## The formation energy across crystals that contain zinc: finding a match to a target

Here the search runs over 8 crystals that contain zinc, seeking a formation energy of -1.357 eV/atom within 0.040 eV/atom. We compute one candidate at a time, with PBE in GPAW.

The mean nearest-neighbour distance of each candidate is known from earlier calculations and is listed below.

```
candidate           mean nearest-neighbour distance (Å)
Zr2VZn3 (R-3m)                                    2.746
Zn6Te2SeS3 (P31m)                                 2.425
HfZnP2 (R3m)                                      2.442
Zn2Cd3HgSe6 (P3m1)                                2.585
Ba2ZnSO6 (Fm-3m)                                  2.006
Zn5SnS6 (P3m1)                                    2.385
YZn5 (P6/mmm)                                     2.677
ZnPdPb2O6 (R3)                                    2.094
```

In earlier results for crystals that contain zinc, candidates with a larger mean nearest-neighbour distance have mostly had a higher formation energy, which points the search in a useful direction.

We calculate Zn6Te2SeS3 first and obtain -0.628 eV/atom. To bring the value down, we pick ZnPdPb2O6, whose mean nearest-neighbour distance of 2.094 Å is smaller. This yields -0.813 eV/atom. The result lies above the target. We therefore move to Ba2ZnSO6, with a smaller mean nearest-neighbour distance of 2.006 Å, and obtain -1.655 eV/atom. It is worth recording where this search finishes. The bounds on the mean nearest-neighbour distance are 2.006 Å and 2.094 Å, fixed by the results so far and by the guiding rule, and no untried crystal falls between them. The best we managed was -1.655 eV/atom, for Ba2ZnSO6, after three runs in total.